This section searches for the pressure that gives PbBiSbTe4 (I-4m2) a mean nearest-neighbour distance of 3.0700 Å, with a tolerance of 0.0020 Å. All runs use PET-OMat-S, as implemented in UPET. Calculations are available only at 0, 1, 2, 3 and 4 GPa.

At 3 GPa, the first run yields 3.0445 Å. So far the value is too low. The next setting, 2 GPa, is chosen on the side indicated by the fact that pressure usually brings the atoms closer together, and it gives 3.0554 Å. The last two runs, joined by a straight line, point to about 0.7 GPa. At 1 GPa, the nearest available setting, the result is 3.0690 Å. The result lies within the tolerance, so the search stops here.

Below, the runs described in this section are listed in the order of execution.

| pressure (GPa) | mean nearest-neighbour distance (Å) |
|---|---|
| 3 | 3.0445 |
| 2 | 3.0554 |
| 1 | 3.0690 |